For Cs2Pb2I3Br3 (Pmmm), which pressure brings the band gap to 1.21 eV? We accept a result within 0.02 eV. Calculations are done with HSE06@PBE, using GPAW 26.7.0. These calculations start from structures relaxed with PBEsol. The setting is limited to a fixed set. It can take 0, 0.5, 1 and 2 GPa, and nothing in between.

First run: 0 GPa. Result: 1.64 eV. The first run used the setting at one end of the range, and its value came out too high. Only settings on one side remain, so 0.5 GPa is next. It gives 1.53 eV. The last two runs define a straight line. It meets the target at roughly 1.95 GPa. At 2 GPa, the nearest setting, we get 1.22 eV. This is within the tolerance. The search ends after three runs.